# Crystals of three elements: looking for a given longitudinal speed of sound

Our goal is a longitudinal speed of sound of 6.07 km/s, within 0.20 km/s, among 13 crystals of three elements. We run PBEsol in VASP 6.6.1 on one candidate at a time.

We already know the mean atomic mass of all candidates. Here it is:

```
candidate	structure	mean atomic mass (u)
Mg3SeO6	R-3	24.8
Hf3Si3N8	R3	52.3
La4TeS3	Pm-3m	97.4
LaTlS2	R-3m	101.9
TiSiO4	Pmmm	23.3
Ca4P2O	I4/mmm	34.0
TaWGe	P3m1	145.8
MgTiO3	R3c	24.0
AlCo2Pt	Pmmm	85.0
WMo3Si8	Immm	58.0
Sr6TiO8	Fm-3m	46.8
WSi2O6	C222	37.3
Al2CS	P-4m2	24.5
```

Earlier results for crystals of three elements show that those with a higher mean atomic mass mostly have a lower longitudinal speed of sound. We use this to guide the choice. The search begins with AlCo2Pt. Its longitudinal speed of sound is 5.33 km/s. That is too low, so we move to a crystal with a lower mean atomic mass: Hf3Si3N8, at 52.3 u. It gives 5.89 km/s. Its value is close enough to 6.07 km/s, which makes it the crystal we wanted. The search took two runs.